Finding a crystal with a chosen formation energy among crystals that contain tantalum

Using the unnamed code with r2SCAN, I determine which of 12 crystals that contain tantalum has a formation energy of -3.21 eV/atom, to within 0.10 eV/atom, by calculating one candidate after another. Before starting, I collect the known volume per atom of each candidate from earlier calculations in a table.

| candidate | volume per atom (Å³) |
|---|---|
| LiTaO3 (R-3) | 11.172 |
| Ti3TaSi6Ge2 (C2) | 14.497 |
| TiTa2Al (P4/mmm) | 16.941 |
| TaAl2Ni (I4/mmm) | 14.433 |
| TaNi2 (I4/mmm) | 12.901 |
| Ti2TaW5 (I4/mmm) | 16.062 |
| TaZn2N3 (Cmc2_1) | 12.583 |
| TaGaCu4O8 (I-4m2) | 11.431 |
| TaNb2P3 (Amm2) | 15.940 |
| TaAl3Ru2 (P4mm) | 14.389 |
| TaAgPt3 (Cm) | 15.881 |
| LaTaO4 (P-4m2) | 12.532 |

In earlier results for crystals that contain tantalum, the ones with a larger volume per atom have mostly shown a higher formation energy. This guides which candidate I try next. For the first candidate, TaNb2P3, the result is -1.07 eV/atom. With the result above the target, I go to a smaller volume per atom and calculate LaTaO4 (12.532 Å³). It gives -3.15 eV/atom. This crystal is the one I was looking for, so the search ends here.